For BaZrSe3 (P6_3/mmc), we want a lattice parameter a of 7.1309 Å (within 0.0090 Å) and ask which pressure gives it. Calculations with MACE-MPA-0 in MACE were used to find out. The runs were limited to 0, 1, 2 and 3 GPa, so no other settings were available to us.

We started at 3 GPa and got 7.0804 Å. Since pressure usually shortens the lattice parameters and our value was too low, it made sense to try 1 GPa next. That run gave 7.1916 Å. Following a straight line through the two latest points, the target should be at roughly 2.1 GPa. At 2 GPa, the closest setting available, we get 7.1328 Å. This meets the target of 7.1309 Å within the tolerance, which ends the search.